This search determines which of 11 crystals of space group P-3m1 reaches a longitudinal speed of sound of 3.2 km/s within 0.2 km/s. The longitudinal speed of sound is obtained with PET-OMAD-S in UPET, for one candidate per run. Earlier calculations give the following values of mean nearest-neighbour distance for the candidates.

| candidate | mean nearest-neighbour distance (Å) |
|---|---|
| ZnPb2Te3 | 3.0358 |
| Ti3Ta3Cu2Ru4 | 2.6332 |
| CaCd2Sb2 | 2.9261 |
| Ti2MoN3 | 2.1018 |
| Hf2AlRu3 | 2.6670 |
| Al3Ni2 | 2.4202 |
| Cu5PdSn6 | 2.5953 |
| CuPtSb2 | 2.6724 |
| AlRu3Si2 | 2.5062 |
| In3Te2S | 2.9350 |
| Li2MgAg3 | 2.7184 |

In earlier results for crystals of space group P-3m1, crystals with a larger mean nearest-neighbour distance mostly had a lower longitudinal speed of sound, and this is used to direct the search.

The first candidate is Ti2MoN3. Its longitudinal speed of sound is 8.1 km/s. Since the value exceeds the target, the search moves to a larger mean nearest-neighbour distance. Li2MgAg3, at 2.7184 Å, gives 3.5 km/s. The value is too high. CaCd2Sb2, with its larger mean nearest-neighbour distance of 2.9261 Å, is calculated next and yields 3.3 km/s. The value lies within the tolerance around the target of 3.2 km/s, so this crystal is the one sought.